So here's the problem: for AgBr (rock salt), what share of Ag replaced by Cu gives a volume per atom of 24.134 Å³, to within 0.300 Å³? We'll work it out with GFN1-xTB calculations in tblite. The set of possible runs is limited to 0, 25, 50, 75 and 100 %.

The first run, at 50 %, gives 22.679 Å³.

The result is too low. To find out which direction helps, we make a second run at 0 %, which comes out at 25.133 Å³.

A straight line through the last two results hits the target at roughly 20 %. The nearest setting to that is 25 %, which gives 23.927 Å³.

So the result falls within the tolerance, and the search is finished after three runs.